At which biaxial strain in the (001) plane does the band gap of ZrSO (P2_13) come to 3.784 eV, within a tolerance of 0.006 eV? This is established through calculations with HSE06@PBE using GPAW 26.7.0. The atomic positions and cell shapes were taken from earlier relaxations carried out with PBEsol. Only the settings 0, +0.75, +1.5 and +2.25 % are accessible to calculation.

A first calculation is carried out at +1.5 % and returns 3.696 eV.

The result lies below the target. Since one run alone does not show which way to go, a further calculation follows at 0 %. It yields 3.782 eV. With this result the target of 3.784 eV is met within the tolerance, and the search is complete.